Among 9 crystals with the rock-salt structure, the task is to find a crystal whose bulk modulus is 58.76 GPa to within 10.00 GPa. The bulk modulus is calculated with MS2, in GPAW, candidate by candidate. The table sets out the volume per atom of every candidate, as known from earlier calculations.

\begin{tabular}{lr}
\hline
candidate & volume per atom (Å³) \\
\hline
PbTe & 33.30 \\
CeS & 22.49 \\
NbC & 11.11 \\
NiO & 9.19 \\
PbSe & 28.69 \\
TaC & 11.00 \\
PbS & 26.16 \\
ZnO & 9.74 \\
GeS & 19.46 \\
\hline
\end{tabular}

Earlier results suggest that, within crystals with the rock-salt structure, the bulk modulus is mostly lower where the volume per atom is larger. This informs the next choice. Candidate one is NiO: 215.39 GPa. Too high, so the search moves to a larger volume per atom and takes CeS, with 22.49 Å³. The result is 94.84 GPa. The straight line through the two latest results meets the target at a volume per atom near 26.47 Å³. The next candidate, PbS (26.16 Å³), returns 59.40 GPa. Close enough to 58.76 GPa, so this crystal is the one looked for.